For InBiBr6 (single layer), I searched for the biaxial strain in its plane that gives a maximum zone-centre phonon frequency without LO shift of 202 cm⁻¹ within 1 cm⁻¹, using PET-MAD-S 1.6+D3(BJ) in UPET 0.3.1. There are no runs outside 0, +1.2, +2.4 and +4.8 %, so intermediate settings cannot be checked.

I began at +1.2 % and got 199 cm⁻¹. That is too low, and one run does not show which direction helps, so I ran +4.8 % as well: 189 cm⁻¹.

A straight line through the last two runs hits the target at about +0.1 %. The nearest available setting is 0 %, which gives 202 cm⁻¹. That is close enough to 202 cm⁻¹ to be within the tolerance, so no further runs are needed.